We want the strain along [0001] under uniaxial stress at which Li2TaNbO6 (R3) has a volume per atom of 10.543 Å³, give or take 0.009 Å³, and find it with PBEsol in Quantum ESPRESSO. We can run calculations at 0, +1.2, +2.4 and +3.6 % and at no other settings.

Starting at 0 %, the result is 10.492 Å³.

So far the result is too low, and we know that stretching a crystal usually gives it more volume. That points to +1.2 % as the next setting. It gives 10.548 Å³.

That is close enough to the target of 10.543 Å³, and the search stops after two runs.

An interpolation between the runs puts exactly 10.543 Å³ at roughly +1.09 %.